# The biaxial strain in the (001) plane that gives SrCaTi2O6 (I-42m) a chosen minimum direct gap

Task: find the biaxial strain in the (001) plane at which the minimum direct gap of SrCaTi2O6 (I-42m) reaches 2.32 eV, within 0.01 eV. Calculations with BLYP in SIESTA 5.4.2 answer this. All crystals were relaxed with r2SCAN first. At -3.6, -2.4, -1.2 and 0 % a run is possible, and at no other setting.

The first run, at 0 %, gives 2.24 eV. Run one took an extreme setting and fell short. Settings on one side are all that is left. Trying -1.2 % gives 2.32 eV. That is within the tolerance of the target, so the search ends.